For SnPb3S4 (P4/mmm), the volume per atom depends on the biaxial strain in the (110) plane. We look for the setting that gives 26.809 Å³, within 0.060 Å³, using optB88-vdW in VASP 6.6.1. The choice is restricted. Runs are possible at 0, +0.8, +1.6 and +2.4 %, and not at values in between.

The first run, at 0 %, gives 26.465 Å³. Here the result is too low. Since stretching a crystal usually gives it more volume, we can tell where to look rather than guess. The next run uses +1.6 %, and it yields 27.234 Å³. Drawing a straight line through the last two results, we expect the target near +0.72 %. We run at +0.8 %, the closest setting available, and obtain 26.851 Å³. That is close enough to 26.809 Å³, and we can stop here.